**Finding the strain along [1-100] under uniaxial stress that gives Ba2LaTaO6 (R-3) a chosen volume per atom**

For Ba2LaTaO6 (R-3), we need the strain along [1-100] under uniaxial stress at which its volume per atom comes to 16.679 Å³ within 0.005 Å³. We find it with MACE-MPA-0 runs in MACE 0.3.16. Runs can only be done at 0, +0.8, +1.6 and +2.4 %.

At 0 %, the first result is 16.617 Å³. So far the result is too low. Given that stretching a crystal usually gives it more volume, +1.6 % is the natural next step, and it gives 16.677 Å³. Since this falls within the tolerance, no further run is needed.